At which strain along [100] under uniaxial stress does the mean nearest-neighbour distance of B2PN (Amm2) come to 1.5598 Å, within 0.0009 Å? This is determined here by calculations with GFN1-xTB, carried out in tblite. Only the settings -4.5, -3, -1.5 and 0 % were available for the runs.

Starting from 0 %, the first result is 1.5717 Å. At this point the result is too high. It is known that stretching a crystal usually moves its atoms apart. This points the search toward −1.5 %, where the value is 1.5657 Å. A linear estimate from the last two results places the target near −3.0 %, so the next run is at −3 %, the closest available setting. It yields 1.5598 Å. The result lies within the tolerance, and the search is complete after three runs.